Screening films with (11-20) faces that contain sulfur for a chosen value of ionisation energy

Which of the 8 films with (11-20) faces that contain sulfur has an ionisation energy of 6.03 eV, within 0.06 eV? We calculate the ionisation energy of one candidate after another with revTPSS in VASP. The geometries were taken from an earlier relaxation with PBEsol, a method different from the one used here.

From earlier calculations, the band gap of each candidate is already known, and the values are listed below.

```
candidate	crystal structure	film	band gap (eV)
Zn2SeS(11-20)	P3m1	7.8 Å	2.69
Zn3Cd2Se2S3(11-20)	R3m	4.0 Å	2.68
Ge2TeS(11-20)	R3m	4.0 Å	0.97
Hg2SeS(11-20)	P3m1	8.5 Å	0.98
ZnS(11-20)	wurtzite	11.3 Å	2.81
Zn2TeS(11-20)	R3m	4.0 Å	2.89
PbS(11-20)	NiAs type	12.2 Å	0.66
SnPbSeS(11-20)	R3m	8.4 Å	0.99
```

Among films with (11-20) faces that contain sulfur, a larger band gap has mostly gone together with a higher ionisation energy in earlier results. This trend, which we apply only within films with (11-20) faces that contain sulfur, guides our choice.

The search starts with Hg2SeS(11-20), for which the result is 5.57 eV. Since the result is below the target, we turn to a crystal with a larger band gap, namely Zn3Cd2Se2S3(11-20) (2.68 eV). It gives 6.02 eV. This crystal satisfies the target of 6.03 eV, which ends the search.